# Setting the elastic constant C33 of CdTe (wurtzite) by pressure

The aim here is to find the pressure at which CdTe (wurtzite) has an elastic constant C33 of 78.69 GPa, give or take 1.00 GPa. Each run uses PBEsol in VASP. For this, the options are 0, 1.5, 3 and 4.5 GPa, with nothing outside that list.

We start at 4.5 GPa, which gives 91.10 GPa. Run one used an extreme setting, and its value was too high. That leaves settings on one side only, and 3 GPa comes next, giving 84.74 GPa. By a linear estimate from the last two points, the target sits at about 1.6 GPa. The run at 1.5 GPa, the closest available, gives 78.39 GPa. This result is within tolerance, and the search is done.

The table that follows gathers the runs described above, listed in the order they were made.

| pressure (GPa) | C33 (GPa) |
|---|---|
| 4.5 | 91.10 |
| 3 | 84.74 |
| 1.5 | 78.39 |